### Search among crystals of space group Cmcm for a target density

This section searches 12 crystals of space group Cmcm for a density of 5.920 g/cm³ ± 0.200 g/cm³. Calculations use r2SCAN+D3(BJ) in the unnamed plane-wave code, one candidate at a time.

Mean atomic mass is already known for each candidate:

```
candidate  mean atomic mass (u)
BaLuIO2                   94.24
Li2Mg                     12.73
BaPIO2                    65.44
MgGeO3                    28.99
LiC2N3                    12.16
AgCNO                     37.47
BaInIO2                   82.21
NbS2                      52.34
BaZnSO                    62.69
SrO2                      39.87
AgC2N3                    28.99
BaBiIO2                  101.04
```

For crystals of space group Cmcm, earlier results indicate that the density is mostly higher where the mean atomic mass is higher. Candidates are selected accordingly.

1. BaPIO2 is calculated first. Result: 4.804 g/cm³.
2. This is too low, so a crystal with a higher mean atomic mass is next: BaInIO2, with 82.21 u. It gives 5.368 g/cm³.
3. Fitting a straight line to the last two points gives a mean atomic mass of about 98.62 u. BaBiIO2, at 101.04 u, is the nearest match left. It yields 6.718 g/cm³.
4. A straight line through the last two results puts the target at a mean atomic mass of about 89.91 u. Of the candidates left, BaLuIO2 comes nearest, at 94.24 u, and it gives 6.411 g/cm³.

The search ended without a match. Based on the results so far and the rule that guided the search, the wanted crystal should have a mean atomic mass between 82.21 u and 94.24 u. None of the untried candidates lies in that range. The closest result was that of BaLuIO2, at 6.411 g/cm³.